For B6P5N (Cm), we search for the shear strain between [100] and [010] that gives a band gap of 0.96 eV within 0.02 eV, calculating each setting with PBEsol in VASP 6.6.1. Keep in mind that calculations are available only at 0, +1.5, +3 and +4.5 %, so the answer has to be one of these settings.

A first run at +1.5 % gives 1.05 eV.

The value is above the target. With only one point we cannot yet tell the direction, so we try +4.5 %, which gives 0.78 eV.

Drawing a straight line through the last two results, we expect the target at about +2.5 %. The nearest setting we can use is +3 %, and it gives 0.96 eV.

That is close enough to the target of 0.96 eV, and the search ends after three runs.